Among 9 crystals of space group R-3, we look for one whose minimum direct gap comes to 2.23 eV, allowing 0.20 eV either way. We calculate the minimum direct gap with HSE06 in the unnamed code, one crystal at a time. The crystal structures used here were relaxed beforehand with a different method, PBEsol. Before we start, it helps to look at the known mean atomic mass of each candidate, listed below.

```
candidate,mean atomic mass (u)
C,12.0
Al2O3,20.4
MgTiO3,24.0
ZnSnF6,37.3
AlCuC2O6,21.1
YCu3S3,53.7
Ba2LaTaO6,69.1
MgSnO3,38.2
YCu3Te3,94.6
```

When we choose among the candidates, a pattern from earlier results helps. In crystals of space group R-3, those with a higher mean atomic mass mostly have a smaller minimum direct gap. To begin, we calculate MgTiO3 and obtain a minimum direct gap of 5.34 eV. To bring the value down, a crystal with a higher mean atomic mass is needed. Ba2LaTaO6, with a mean atomic mass of 69.1 u, gives 5.34 eV. Since the value exceeds the target, the next candidate should have a higher mean atomic mass. The calculation for YCu3Te3, whose mean atomic mass is 94.6 u, gives 1.78 eV. Here the search stops without a result. If we follow the rule that guided it and look at the values gathered so far, the mean atomic mass we are after should be between 69.1 u and 94.6 u. No untried candidate sits inside those bounds. Of all the crystals we computed in three runs, YCu3Te3 came closest, with a value of 1.78 eV.